A Young's modulus of 235 GPa, within 9 GPa, is to be found among 11 crystals of space group Imm2 that contain nitrogen. Calculations with PET-OMAD-S in UPET are carried out for one candidate at a time.

From earlier calculations, the formation energy is known for each of the candidates. The table below gives these values.

```
candidate   formation energy (eV/atom)
Zr8TeSe3N8                      −1.723
GaIn2As2N                       −0.050
Al2GaSb2N                       −0.200
TiVW2N2                         −0.745
Al5P4N                          −0.629
Al2GaAs2N                       −0.459
GaIn2AsN2                       −0.024
Ga3AsPN                         −0.231
Ti2WMoCN                        −0.721
Al2GaP2N                        −0.576
Zr2HfCN2                        −1.686
```

The selection makes use of the observation, from earlier results for crystals of space group Imm2 that contain nitrogen, that a higher formation energy is mostly accompanied by a lower Young's modulus. As the first candidate, Al2GaSb2N is taken. Its Young's modulus comes out as 93 GPa. The value is too low. The next candidate is therefore Ti2WMoCN, whose formation energy is lower, at −0.721 eV/atom, and for which 239 GPa is obtained. The target of 235 GPa is met within the tolerance, and the search among the crystals ends here.